We look for the strain along [001] under uniaxial stress that brings the transverse strain of ZrTa2C3 (P2_1/m) to -0.25 %. A deviation of 0.04 % is allowed. The method is SevenNet-0, in SevenNet 0.13.0. The available settings are -1, -0.5, +0.5 and +1 %, and no others.

We begin at -1 % and get 0.35 %. The value so far is too high. We know that a crystal that is stretched in one direction usually shrinks across it. So the next setting is +0.5 %. It gives -0.18 %. This moved toward the target, but not far enough. The next run is at +1 %. It gives -0.36 %. No setting meets the target. The settings +0.5 % and +1 % are neighbours, and -0.25 % lies between their results. Neither is close enough. The nearest is +0.5 %, which gives -0.18 %. Linear interpolation puts the target at about +0.69 %.